### Search of crystals that contain nitrogen for a crystal of given effective hole mass

Which of 13 crystals that contain nitrogen has an effective hole mass of 0.211 mₑ, within 0.040 mₑ? I calculate the effective hole mass one candidate at a time with PBE+D3(BJ) in SIESTA.

I start from the minimum direct gaps of the candidates, which earlier calculations provide:

| candidate | structure | minimum direct gap (eV) |
|---|---|---|
| BaLi4N2 | I4_1/amd | 1.12 |
| AlB7N8 | Cmm2 | 3.96 |
| ZnSiN2 | R-3m | 3.01 |
| ZnSiN2 | R3m | 0.74 |
| GaInN2 | Cm | 0.43 |
| AlAgSi2N4 | I-4 | 2.78 |
| In2BrN | R3m | 0.76 |
| AlGa2P2N | Imm2 | 0.47 |
| GaAlN2 | R3m | 2.72 |
| ZnSiN2 | Pna2_1 | 3.94 |
| ZnGeN2 | Pna2_1 | 1.85 |
| GaN | wurtzite | 1.83 |
| AlN | wurtzite | 4.29 |

Within crystals that contain nitrogen, earlier results link a larger minimum direct gap to a larger effective hole mass in most cases. I let this steer the search.

First, BaLi4N2: 1.986 mₑ. That is too high, so I turn to a crystal with a smaller minimum direct gap: GaInN2, at 0.43 eV. It gives 0.162 mₑ. Fitting a straight line to the last two results gives a minimum direct gap of about 0.45 eV. The nearest candidate left is AlGa2P2N, at 0.47 eV, which gives 0.228 mₑ. The result is close enough to 0.211 mₑ. I take this crystal as the answer.